Finding the biaxial strain in the (001) plane that gives Zr2VWO8 (Cmmm) a chosen volume per atom

At which biaxial strain in the (001) plane does the volume per atom of Zr2VWO8 (Cmmm) come to 11.89 Å³, within 0.01 Å³? We determine this with r2SCAN in the unnamed plane-wave code. Calculations are possible at -1.5, -1, -0.5 and 0 % and at no intermediate or further settings.

The first run, at 0 %, gives 12.04 Å³. So far the result is too high, and stretching a crystal usually gives it more volume. The search therefore continues with −0.5 % and obtains 11.96 Å³. A straight line through the last two runs reaches the target at about −0.94 %. The nearest available setting is −1 %, and it gives 11.89 Å³. With this value inside the tolerance, no further run is needed.